The task is to pick from 11 crystals that contain aluminium the one whose minimum direct gap is 2.5 eV, to within 0.1 eV. Each candidate in turn is calculated with r2SCAN, using VASP 6.6.1. From earlier calculations, the candidates have these mean nearest-neighbour distances:

```
candidate   structure  mean nearest-neighbour distance (Å)
BaZrAl2O6      P2_1/c                                 1.87
CaAl2C2         P-3m1                                 2.18
Al5BP3N3           Cm                                 1.95
ZrAl2PbO6       I-42m                                 2.00
Lu2AlGaO6          Cm                                 1.93
LuScAl2O6       I-42m                                 1.93
AlInO3           Imma                                 1.94
HfAlIrRu        F-43m                                 2.70
Al2GaSb2As       Imm2                                 2.54
ZnAl4CdO8       F-43m                                 1.94
AlIn4Sb5        I-4m2                                 2.79
```

Among crystals that contain aluminium, those with a larger mean nearest-neighbour distance mostly have a smaller minimum direct gap, according to earlier results. The search follows this.

Starting with Al5BP3N3, we obtain 0.6 eV.

The value is too low. Next comes BaZrAl2O6, whose mean nearest-neighbour distance is smaller, at 1.87 Å. It gives 4.7 eV.

That is too high. So we take a crystal with a larger mean nearest-neighbour distance: AlInO3, at 1.94 Å. It gives 2.6 eV.

This is the crystal we looked for.